The aim is to find, among 11 crystals of space group P-6m2, one with a maximum zone-centre phonon frequency without LO shift of 119.3 cm⁻¹, give or take 10.0 cm⁻¹. Candidates are calculated one by one with PET-OMat-S in UPET 0.3.1. The table below shows each candidate's bulk modulus, as found in earlier calculations.

| candidate | bulk modulus (GPa) |
|---|---|
| RbCd6Au4 | 51.0 |
| RbTl6Au4 | 33.7 |
| InCuSn2 | 55.0 |
| AlGaIn2O6 | 173.7 |
| Na6GeTe | 16.3 |
| RbGa6Au4 | 61.4 |
| TiCo6Si2Ge4 | 179.7 |
| FeCo2Pd | 158.6 |
| CoRu2Mo | 227.0 |
| Ca3SeS2 | 52.9 |
| HfCo6Si3Ge3 | 185.4 |

Among crystals of space group P-6m2, a higher bulk modulus has mostly gone with a higher maximum zone-centre phonon frequency without LO shift in earlier results. That is used here to pick candidates.

For the first candidate, InCuSn2, the calculated maximum zone-centre phonon frequency without LO shift is 177.2 cm⁻¹. That is too high, so a crystal with a lower bulk modulus is next: RbTl6Au4, whose bulk modulus is 33.7 GPa. It gives 87.9 cm⁻¹. A straight line through the last two results puts the target at a bulk modulus of about 41.2 GPa. Of the crystals left, RbCd6Au4 comes nearest, at 51.0 GPa, and gives 121.3 cm⁻¹. This crystal meets the target, so the search is done.